# Finding the pressure that gives CsCl (rock salt) the wanted static permittivity

For CsCl (rock salt), the static permittivity should come to 4.62, within 0.07, and the task is to find the pressure that does this. Calculations are made with PBEsol in VASP 6.6.1. The setup allows runs at 0, 1.5, 3 and 6 GPa, with no settings in between or beyond these.

At 3 GPa the result is 4.88.

That is too high. With one run it is not yet clear which way to go, so a second run is made at 6 GPa. It gives 4.62.

This meets the target of 4.62 within the tolerance, which ends the search.